Candidate by candidate, LDA calculations in GPAW test 14 films with (11-20) faces that contain arsenic for an electron affinity within 0.040 eV of 4.648 eV. The structures come from an earlier relaxation with r2SCAN.

Earlier calculations already give the band gap of each candidate, listed below.

| candidate | crystal structure | film | band gap (eV) |
|---|---|---|---|
| Ga3AlAs4(11-20) | P3m1 | 6.0 Å | 0.89 |
| GaAlAs2(11-20) | P3m1 | 12.0 Å | 1.19 |
| RbAsF6(11-20) | R-3 | 3.8 Å | 5.58 |
| AlGaSbAs(11-20) | R3m | 8.3 Å | 0.89 |
| MgBe2As2(11-20) | P-3m1 | 11.3 Å | 0.88 |
| SbAs(11-20) | R3m | 10.1 Å | 0.17 |
| Ga2BSbAs2(11-20) | P3m1 | 9.7 Å | 0.58 |
| AlGa2SbAs2(11-20) | P3m1 | 6.2 Å | 0.23 |
| CuSiAsS(11-20) | R3m | 7.5 Å | 0.54 |
| AlGa2AsP2(11-20) | P3m1 | 7.9 Å | 1.15 |
| Ga2AsN(11-20) | R3m | 5.4 Å | 0.31 |
| AlGa2Sb2As(11-20) | P3m1 | 6.4 Å | 0.18 |
| GaInAs2(11-20) | P3m1 | 6.2 Å | 0.83 |
| AlGa4As5(11-20) | R3m | 6.0 Å | 0.31 |

For films with (11-20) faces that contain arsenic, earlier results link the two properties in opposite directions: where the band gap is larger, the electron affinity is mostly smaller. That pattern steers the search.

For CuSiAsS(11-20), the first candidate, the calculation returns 4.897 eV.

Too high. We turn to GaAlAs2(11-20), whose band gap is larger at 1.19 eV, and obtain 4.112 eV.

A straight line through the last two results puts the target at a band gap of about 0.75 eV. Of the remaining candidates, GaInAs2(11-20) comes nearest with 0.83 eV, and it gives 4.630 eV.

This crystal fits the target, and the search finishes after three runs.